## Tuning the in-plane stress of ZrHf2TiSe6S2 (Cm) by biaxial strain in the (100) plane

This memo reports a search for the biaxial strain in the (100) plane at which ZrHf2TiSe6S2 (Cm) has an in-plane stress of −1.0 GPa, to within 0.2 GPa. All runs use rev-vdW-DF2 in VASP 6.6.1. Only the following settings can be checked: -1.5, -0.75, +0.75 and +1.5 %.

Run 1 was made at −1.5 % and gave −2.2 GPa.

At this stage the value is too low. Given that more stretching needs more tensile stress, −0.75 % is the setting to try. It returns −1.0 GPa.

The result meets the target (−1.0 GPa) within tolerance. Search complete.